Matching a target effective electron mass within a set of crystals of space group R3m

Goal: an effective electron mass of 0.40 mₑ, within 0.03 mₑ. Candidates: 10 crystals of space group R3m. Method: PBEsol in VASP, one candidate per run.

The table lists the minimum direct gap for each candidate. These values come from earlier calculations.

| candidate | minimum direct gap (eV) |
|---|---|
| Al7Sb2As4P | 0.7 |
| MgCd4Te2Se3 | 0.3 |
| ZnAl3GaCdO8 | 2.8 |
| NaBrO3 | 3.3 |
| LiZn5O3F5 | 1.8 |
| InBN2 | 0.8 |
| YNbNi2Sn2 | 0.8 |
| LiSbTeO | 1.5 |
| CaSnNCl | 1.9 |
| CuCSN | 2.4 |

In crystals of space group R3m, minimum direct gap and effective electron mass mostly rise together: a larger minimum direct gap goes with a larger effective electron mass. Earlier results show this, and we use it here.

First candidate: LiSbTeO. Result: 0.27 mₑ.

Too low. We move to a larger minimum direct gap and pick CaSnNCl, whose minimum direct gap is 1.9 eV. This gives 0.93 mₑ.

A straight line through the last two results reaches the target at a minimum direct gap near 1.6 eV. The closest candidate still left is LiZn5O3F5 (1.8 eV), which gives 0.33 mₑ.

Result: no match. By the search rule and the data so far, the minimum direct gap should lie between 1.8 eV and 1.9 eV. The remaining candidates all fall outside this range. Closest result: LiZn5O3F5, with 0.33 mₑ.